Here the task is to tune the biaxial strain in the (11-20) plane until the in-plane stress of CdSnO3 (R32) is -2.903 GPa, within 0.600 GPa. The runs are done with PBE in GPAW 26.7.0. Keep in mind that runs exist for -3, -1.5, +1.5 and +3 % only.

The first run, at +1.5 %, gives 2.629 GPa.

So far the value is too high. Since more stretching needs more tensile stress, the next run uses -1.5 %, which gives -2.930 GPa.

We are within the tolerance now, so the search stops here after two runs.

For exactly -2.903 GPa, interpolating between the runs gives a setting of about -1.49 %.